The aim is to find, among 9 crystals that contain tin, one with an effective electron mass of 0.9 mₑ within 0.1 mₑ. Candidates are calculated one at a time with PBEsol in VASP. The table below lists the minimum direct gap for each candidate, taken from earlier calculations.

| candidate | structure | minimum direct gap (eV) |
|---|---|---|
| Na2SnTeO6 | R-3 | 1.3 |
| TaAlSn2O6 | Fm-3m | 1.8 |
| HfSiSn2O8 | I-4 | 2.4 |
| SiSn3O8 | Immm | 1.4 |
| Si5SnC6 | Cm | 1.2 |
| Ti2SnO6 | C222 | 3.5 |
| Hf3SnO8 | Immm | 2.7 |
| SnCO4 | P321 | 0.9 |
| Sn2Sb2O7 | P2_1/c | 1.8 |

Among crystals that contain tin, a larger minimum direct gap has in earlier results mostly gone with a larger effective electron mass. The search makes use of this.

1. The search begins with Ti2SnO6. Its effective electron mass is calculated as 1.6 mₑ.
2. Since the result is too high, HfSiSn2O8 is chosen next for its smaller minimum direct gap of 2.4 eV. The result is 0.3 mₑ.
3. A straight line through the last two results puts the target at a minimum direct gap of about 2.9 eV. Of the candidates left, Hf3SnO8 comes nearest (2.7 eV), and it gives 0.5 mₑ.

Status: no match. Wanted minimum direct gap: between 2.7 eV and 3.5 eV, as inferred from the results so far and the search rule. Untried candidates in that range: none. Closest result: Hf3SnO8, 0.5 mₑ.